Finding the strain along [100] under uniaxial stress that gives Ti2SnPb3O9 (P4mm) a chosen mean nearest-neighbour distance

The goal is the strain along [100] under uniaxial stress at which Ti2SnPb3O9 (P4mm) has a mean nearest-neighbour distance of 2.0209 Å, to within 0.0004 Å. Each run uses LDA in CP2K 2026.2. The available settings are 0, +0.5, +1 and +1.5 %. No others can be computed.

A first calculation at 0 % gives 2.0124 Å.
The value so far is too low. Since stretching a crystal usually moves its atoms apart, the next setting is +1 %. It gives 2.0182 Å.
The linear estimate from the last two runs is about +1.47 %. We take +1.5 %, the nearest available, and obtain 2.0207 Å.
The target is 2.0209 Å, and this result lies within the tolerance. We stop here.